The strain along [001] under uniaxial stress at which LaP (rock salt) reaches a given transverse strain

At what strain along [001] under uniaxial stress does the transverse strain of LaP (rock salt) come to 0.24 %, within 0.02 %? This is answered by calculations with MACE-MPA-0, carried out in MACE 0.3.16. The data set contains runs for -1.5, -0.75, +0.75 and +1.5 %, and for no other settings.

At +1.5 %, the first calculation gives −0.23 %. At this point the value is too low. The search continues on the side given by the fact that a crystal that is stretched in one direction usually shrinks across it, which leads to +0.75 % and a result of −0.12 %.

Following a straight line through the two most recent runs, the target would be met at roughly −1.70 %. At −1.5 %, the nearest setting, the result is 0.24 %. The result is within the tolerance, so the search stops here.